The biaxial strain in the (001) plane at which the mean nearest-neighbour distance of ZnTe (zinc blende) attains 2.6493 Å, within 0.0010 Å, was located by means of PBEsol calculations in Quantum ESPRESSO 7.5. Runs are available at 0, +1, +2 and +3 % and at no other settings.

At 0 %, the initial run gave a value of 2.6260 Å. The value obtained so far was too low. Since stretching a crystal usually moves its atoms apart, the next run used +2 %, which gave 2.6412 Å. From a linear estimate through the last two runs, the target should be reached at roughly +3.1 %. At +3 %, the closest accessible setting, the value was 2.6488 Å. The result is within the tolerance, and no further runs were needed. In total the search took three runs.